**Tuning the electron affinity of HfO2 (I4_1/amd) by thickness of a film with (001) faces**

The aim is to determine at which thickness of a film with (001) faces the electron affinity of HfO2 (I4_1/amd) reaches 1.9 eV, within 0.1 eV. This is addressed with calculations at the PBE level in CP2K. Calculations are available only at 5.3, 7.9, 10.6 and 13.2 Å.

The search begins at 10.6 Å, where the result is 2.4 eV.

Since the result exceeds the target and the direction of the dependence is not yet known, a further run follows at 13.2 Å. The result there is 2.5 eV.

The previous step proved to be in the wrong direction. The next run is placed on the other side, at 7.9 Å, and returns 2.3 eV.

The last step moved the value in the right direction but not far enough. The next run is at 5.3 Å, further along, and gives 1.9 eV.

With this result inside the tolerance, the search is complete after four runs.